At which strain along [100] under uniaxial stress does the volume per atom of InCuSeS (Pmm2) come to 22.64 Å³, within 0.01 Å³? We find out with PBEsol in SIESTA. We can run the calculation only at -2.25, -1.5, -0.75 and 0 %.

Run one uses -1.5 % and yields 22.58 Å³.

Physics points the way here: stretching a crystal usually gives it more volume. With the value too low, we pick -0.75 %. The result is 22.63 Å³.

That is close enough to 22.64 Å³, and we stop here after two runs.